At which strain along [100] under uniaxial stress does the density of Co4Pd (Cmcm) come to 9.46 g/cm³, within 0.01 g/cm³? We find out with MEAM in LAMMPS. Our data set gives results at -3, -1.5, 0, +1.5 and +3 % only.

Run one uses 0 % and yields 9.55 g/cm³. Our current result is too high. Because stretching a crystal usually lowers its density, we choose +1.5 % next. That run gives 9.50 g/cm³. The linear estimate from the last two runs is about +2.7 %. The nearest setting we can use is +3 %. The result is 9.46 g/cm³. This is close enough. We end the search here.